Among 12 crystals that contain zinc, one with a minimum direct gap of 5.8 eV, to within 0.1 eV, is sought. Each candidate is calculated in turn with r2SCAN in GPAW 26.7.0. Before these calculations, all structures had been relaxed with PBE. Known values of the mean atomic mass for all candidates are given below.

```
candidate   structure  mean atomic mass (u)
CaZnF4         I4_1/a                    30
ZnCdSe2         P-4m2                    84
Cs2Zn3SN2      P6/mmm                    65
ZnSiN2           P3m1                    30
ScZn4InO7    P6_3/mmc                    41
ZnHgSe2          P3m1                   106
Zn2HgTe2Se      I-4m2                   111
Zn3CdO4          Amm2                    47
Zn2SeS          P-4m2                    60
Zn3CdO4          P3m1                    47
ZnS          wurtzite                    49
MgZnO2            R3m                    30
```

For crystals that contain zinc, earlier results link the mean atomic mass to the minimum direct gap: where the mean atomic mass is higher, the minimum direct gap is mostly smaller. The choice of candidates follows this.

1. First, Cs2Zn3SN2 is calculated: 0.5 eV.
2. This is too low, so a crystal with a lower mean atomic mass is next: CaZnF4, at 30 u. It gives 5.8 eV.

CaZnF4 yields 5.8 eV and ends the search after two runs.